# Matching a wanted density within crystals of three elements

Question: which of 15 crystals of three elements has a density of 5.55 g/cm³, within 0.20 g/cm³? The density is calculated one candidate at a time with LDA in CP2K.

Known mean atomic mass of each candidate:

```
candidate,mean atomic mass (u)
Ga2InN3 (P-3m1),49.4
Al2Cd2Se5 (P-3m1),74.8
Sn3PbO4 (Pmm2),78.4
AlBP2 (C2/m),24.9
MgCdSe2 (R-3m),73.7
In2TeSe (R3m),109.1
MnCoSe (half-Heusler),64.3
NiSb2F12 (P-1),35.3
GaB3As4 (P-43m),50.2
InCuAg (P3m1),95.4
CrMoO6 (P4/mmm),30.5
CoSnPb (Ima2),128.3
AlGa5N6 (P-6m2),38.3
Zr2Se3S (Cm),75.2
Zn5TeS4 (R-3m),58.3
```

The choice of candidates follows a trend seen earlier for crystals of three elements. Those with a higher mean atomic mass mostly have a higher density. First candidate: CrMoO6, density 4.06 g/cm³. To bring the value up, GaB3As4 is chosen for its higher mean atomic mass (50.2 u). Result: 5.44 g/cm³. The result is close enough to 5.55 g/cm³, and the search ends with this crystal.